**Target minimum direct gap among crystals of space group C2/m that contain oxygen**

PBE+D3 calculations in CP2K, one candidate at a time, seek a minimum direct gap of 4.891 eV (within 0.200 eV) among 8 crystals of space group C2/m that contain oxygen.

Values of volume per atom for the candidates, taken from earlier calculations:

| candidate | volume per atom (Å³) |
|---|---|
| Bi4PIO4 | 20.56 |
| In2Si2O7 | 12.33 |
| Bi4PBrO4 | 19.83 |
| Cd2As2O7 | 14.27 |
| La2LuAlO6 | 12.87 |
| Bi4PClO4 | 19.42 |
| Li2AlGaO4 | 8.52 |
| Al2O3 | 9.48 |

Among crystals of space group C2/m that contain oxygen, those with a larger volume per atom have mostly had a smaller minimum direct gap in earlier results, and the choice of candidates follows this.

For Bi4PBrO4, the first candidate, the minimum direct gap is 0.257 eV. Too low. Next is Li2AlGaO4, whose volume per atom is smaller at 8.52 Å³, giving 4.876 eV. The result is within the tolerance, and this crystal is the one sought.